# Determination of the strain along [110] under uniaxial stress at which GeO2 (rutile) attains a specified minimum direct gap

The question considered is which strain along [110] under uniaxial stress brings the minimum direct gap of GeO2 (rutile) to 2.74 eV, with a tolerance of 0.01 eV. It is answered by r2SCAN+D3(BJ) calculations in the unnamed plane-wave code. Calculations are available only at the following settings: -2, -1, 0, +1 and +2 %.

The run at 0 %, the first of the series, gives 2.60 eV.

The value is lower than required. A second run, at -2 %, is needed to see which way it changes, and it gives 2.74 eV.

The search therefore ends, having required two runs in total.